### Searching crystals of space group P6_3/mmc for a wanted mean nearest-neighbour distance

Using PET-OMat-S in UPET, the mean nearest-neighbour distance was calculated for one candidate at a time, to find which of 12 crystals of space group P6_3/mmc reaches 2.45 Å, within 0.04 Å. We already know the mean atomic mass for all candidates, as shown below.

```
candidate	mean atomic mass (u)
InCu2	81
CePdAs	107
TiCo2	55
LaZnSi	77
LiIn3	88
YAlO3	33
MgAu3	154
ScGaO3	33
Nb2AlC	56
Co2Mo	71
In2Pt3	163
SrLi4	23
```

The choice is guided by earlier results for crystals of space group P6_3/mmc. In these, crystals with a higher mean atomic mass mostly also have a larger mean nearest-neighbour distance.

First in line is In2Pt3. Its mean nearest-neighbour distance is 2.77 Å. Above the target, so the search turns to a lower mean atomic mass. For CePdAs, with a mean atomic mass of 107 u, the result is 2.75 Å. The result lies above the target. We therefore moved to a lower mean atomic mass and tried LaZnSi (77 u), which gives 2.72 Å. Since the value is too high, the next candidate should have a lower mean atomic mass. That is TiCo2, at 55 u, and it yields 2.46 Å. That matches the target of 2.45 Å, and the search ends with this crystal.